Among 11 crystals that contain cadmium, we want one whose effective hole mass is 1.09 mₑ, within 0.04 mₑ. The effective hole mass is calculated for each candidate in turn, with AM05 in SIESTA 5.4.2.

For each candidate, the band gap from earlier calculations is listed below.

```
candidate,structure,band gap (eV)
BeCd3Te2Se2,P3m1,0.595
MgCd4HgSe4S2,Cm,0.872
MgZn5Cd2O8,Pm,0.620
MgCd4HgSe3S3,Cm,0.915
CdHgS2,Cm,0.497
Mg3CdO4,P3m1,1.228
Na2Cd3Te4,P-43m,1.037
Zn5CdTe6,P31m,1.185
CdSnPb2Se4,R3m,0.316
In2CdSiO6,R-3,1.081
ZnCd3TeSe3,Amm2,0.736
```

For crystals that contain cadmium, earlier results point to a trend: the band gap and the effective hole mass mostly rise together. So a larger band gap suggests a larger effective hole mass, and we pick accordingly.

Starting with ZnCd3TeSe3, we get an effective hole mass of 0.18 mₑ. Since the value is too low, we try Zn5CdTe6, which has a larger band gap of 1.185 eV. Result: 0.23 mₑ. We fell short, so the next pick has a larger band gap. That is Mg3CdO4, with 1.228 eV, giving 1.10 mₑ. This crystal fits the requirement, which wraps up the search after three runs.